The target is a band gap of 1.82 eV for GeSnC2 (Cm), with a tolerance of 0.01 eV, and the setting to be varied is the biaxial strain in the (001) plane. The calculations are done with optB88-vdW in VASP 6.6.1. All structures entering these calculations had previously been relaxed with r2SCAN. It should be kept in mind that the runs are restricted to the settings -0.5, 0, +0.5 and +1 %.

As a starting point, a run at +1 % yields 1.76 eV. With the first run at an extreme setting and its value too low, all remaining choices lay on one side. Of these, 0 % was taken next. Its result was 1.88 eV. The last two runs define a straight line that crosses the target at about +0.50 %. Of the available settings, +0.5 % is closest, and it yields 1.82 eV. This is close enough to the target to end the search, which took three runs in total.